We search for the biaxial strain in its plane that gives Ge2Sn2TeSe3S4 (single layer) a mean nearest-neighbour distance of 2.5139 Å within 0.0010 Å. The mean nearest-neighbour distance is calculated with PBEsol in GPAW 26.7.0. Only the settings -1.6, -0.8, 0, +0.8 and +1.6 % are available for calculation.

The search starts at 0 %, which gives 2.5302 Å.

The last result was too high. The relevant physical fact is that stretching a crystal usually moves its atoms apart. Accordingly, -0.8 % was chosen next. This run gave 2.5219 Å.

Drawing a straight line through the last two runs gives about -1.57 %. At -1.6 %, the nearest available setting, the result is 2.5145 Å.

This result matches the target of 2.5139 Å within the tolerance. The search ends here, after three runs.